# Searching among crystals of space group Fmmm for a crystal with a chosen mean nearest-neighbour distance

Which of 13 crystals of space group Fmmm reaches a mean nearest-neighbour distance of 2.447 Å, within 0.020 Å? To answer this, the mean nearest-neighbour distance is computed with PET-OMat-S in UPET for one candidate at a time.

Each candidate's mean atomic mass is already known and serves as a guide. The values are listed below.

```
candidate	mean atomic mass (u)
AgMo4	98.33
Ti3TaMn4	68.04
Fe5Co2	56.73
BaPd2As2	100.00
Cs2Ni3Se4	84.20
Sc2AlInN4	35.97
Co7Rh	64.43
Ti2Nb2CoRu3	80.46
Mn2Fe3Pd7	85.20
Mn2Fe3	55.48
WMo2	125.25
Ca2LiMg2B3N6	18.01
Cs2PdPt2Se4	119.81
```

In earlier results for crystals of space group Fmmm, crystals whose mean atomic mass is higher mostly have a mean nearest-neighbour distance that is larger, which serves as a guide for the selection.

Beginning with Cs2Ni3Se4, the workflow obtains a mean nearest-neighbour distance of 2.631 Å. With the last result too high, Co7Rh is chosen next for its lower mean atomic mass of 64.43 u. Its calculation gives 2.468 Å. From the last two points, a linear estimate suggests a mean atomic mass of roughly 61.88 u. The candidate nearest to this is Fe5Co2, with 56.73 u, and its result is 2.451 Å. This crystal is therefore the one the search was looking for, and the search ends after three runs.